Question: which of 12 crystals of space group Pmm2 reaches a mean nearest-neighbour distance of 2.0594 Å, within 0.0300 Å? Candidates are taken one by one and calculated with SevenNet-0 in SevenNet.

Below, the candidates are listed with their known mean atomic masses.

```
candidate    mean atomic mass (u)
Zr2InAuO6                    59.0
NiCu5AgPt                    84.9
Co2Ni2PdPt3                 115.9
PtRhMo2                     122.5
Mg2ScTaO6                    37.1
ZrHf2SiO8                    50.4
Zn2Hg2Te3Se                 124.2
Fe2CoNi                      57.3
Ta3NbSe10                   101.8
CsTiSeO                      68.9
CoNiCuRh                     71.0
CaSe3                        69.2
```

For crystals of space group Pmm2, earlier results suggest that mean atomic mass and mean nearest-neighbour distance rise together: a higher mean atomic mass usually means a larger mean nearest-neighbour distance. This is how the candidates are chosen.

The first candidate is NiCu5AgPt, with a mean nearest-neighbour distance of 2.5584 Å. That is above the target, so the next candidate has a lower mean atomic mass: Mg2ScTaO6, at 37.1 u. It gives 1.9202 Å. A linear estimate through the last two points gives a mean atomic mass of about 47.5 u. The remaining crystal closest to that is ZrHf2SiO8, at 50.4 u. It comes out at 1.9970 Å. The linear estimate from the last two results is a mean atomic mass of about 61.2 u. The closest remaining candidate is Zr2InAuO6 (59.0 u). It gives 2.0621 Å. That matches the target 2.0594 Å within the tolerance, and the search ends after four runs.